The question is which of 12 crystals that contain tantalum has a minimum optical phonon frequency of 95 cm⁻¹, to within 6 cm⁻¹. Candidates are calculated one after the other with rev-vdW-DF2 in CP2K.

For each candidate, earlier calculations provide the volume per atom. They are summarised below.

| candidate | structure | volume per atom (Å³) |
|---|---|---|
| TaNbW2 | F-43m | 16.7 |
| Ta2Si | antifluorite | 18.3 |
| TaAg | P4/nmm | 17.9 |
| TaMoS4 | P-6m2 | 18.5 |
| TaWTe4 | P-6m2 | 27.3 |
| HfTaN2 | P-3m1 | 11.3 |
| TaW2Mo | F-43m | 16.2 |
| TaAs | I4_1md | 17.6 |
| TaC | P6_3/mmc | 13.0 |
| Ta3Nb | Fm-3m | 18.0 |
| TaMoSe2S2 | P-6m2 | 20.0 |
| TaW | Cmmm | 16.8 |

Earlier work on crystals that contain tantalum links the volume per atom to the minimum optical phonon frequency inversely. Where the volume per atom is larger, the minimum optical phonon frequency mostly falls. This guides the selection. The search starts with TaWTe4, which gives 17 cm⁻¹. This result is too low. A crystal with a smaller volume per atom is taken next. This is TaMoS4, with a volume per atom of 18.5 Å³, and it gives 24 cm⁻¹. The target lies above this value. The next crystal should have a smaller volume per atom, and TaC, at 13.0 Å³, is chosen. Its result is 172 cm⁻¹. The last two results define a straight line that meets the target at a volume per atom near 15.9 Å³. The candidate TaW2Mo, with 16.2 Å³, comes closest. The calculation gives 170 cm⁻¹. The target lies below this value. The next crystal should have a larger volume per atom, and Ta2Si, at 18.3 Å³, is chosen. Its result is 116 cm⁻¹. The search ends without a match. The results so far and the rule that guided the search put the volume per atom of the wanted crystal between 18.3 Å³ and 18.5 Å³. None of the untried candidates falls in that range. The closest result was that of Ta2Si, at 116 cm⁻¹.